We look for the strain along [0001] under uniaxial stress at which BeO (wurtzite) has a volume per atom of 6.89 Å³. A deviation of up to 0.01 Å³ is accepted. The calculations use PET-OMat-S+D3(BJ) in UPET. Runs can be carried out at -3.6, -2.4, -1.2 and 0 % and at no other settings.

A first calculation at -2.4 % yields 6.78 Å³. The current value is too low. From physics, stretching a crystal usually gives it more volume. The search therefore moves to -1.2 %. This run gives 6.84 Å³. The last two runs define a straight line. That line meets the target at about -0.2 %. The next run is at the nearest available setting, 0 %, and gives 6.89 Å³. That meets the target of 6.89 Å³. No further runs are needed.